**A search over strain along [001] under uniaxial stress for a chosen mean nearest-neighbour distance of FeF2 (rutile)**

Calculations with SevenNet-0 in SevenNet 0.13.0 were used to determine at which strain along [001] under uniaxial stress the mean nearest-neighbour distance of FeF2 (rutile) came to 2.0599 Å, within 0.0007 Å. Runs could be performed only at -0.5, 0, +0.5 and +1 %.

A first run was made at +0.5 % and gave 2.0541 Å. Too low a value had been obtained, and with only one run the direction was unclear. At +1 %, the second run gave 2.0505 Å. A straight line through the last two runs reached the target at about -0.31 %. The nearest available setting was -0.5 %, which gave 2.0614 Å. The target lay between the results at -0.5 % and +0.5 %, so the next run was made at 0 %, which gave 2.0578 Å. The target of 2.0599 Å lay between the results for -0.5 % and 0 %, which were neighbouring settings, but neither result was within the tolerance. The closer of the two was -0.5 %, with 2.0614 Å. A straight line between the two results reached the target at about -0.29 %.